The goal is a band gap of 0.5 eV, within 0.1 eV. We test 8 crystals that contain gallium one by one, using PBEsol in VASP. Before these calculations, all structures had been relaxed with PBE.

We already know the mean atomic mass of all candidates. The table shows it.

| candidate | structure | mean atomic mass (u) |
|---|---|---|
| Ga2In2Sb3N | R3m | 93.55 |
| Ga4W | Immm | 92.55 |
| Al3GaIn4S12 | R3 | 49.73 |
| LuGa3O6 | R3 | 48.01 |
| GaTlAu | Imma | 157.02 |
| Sc2AlGaN4 | Pmm2 | 30.33 |
| GaAlAs2 | P3m1 | 61.64 |
| ScGa2InN4 | R3m | 44.41 |

In earlier results for crystals that contain gallium, a smaller band gap mostly comes with a higher mean atomic mass. Candidates are chosen with this in mind. A first calculation, for Ga2In2Sb3N, gives 0.0 eV. Since this is too low, a crystal with a lower mean atomic mass is taken next: Al3GaIn4S12, with a mean atomic mass of 49.73 u, which gives 0.9 eV. A linear estimate from the last two results points to a mean atomic mass near 69.21 u. The closest remaining candidate is GaAlAs2 (61.64 u). Its result is 0.5 eV. The tolerance is met. The search is complete after three runs.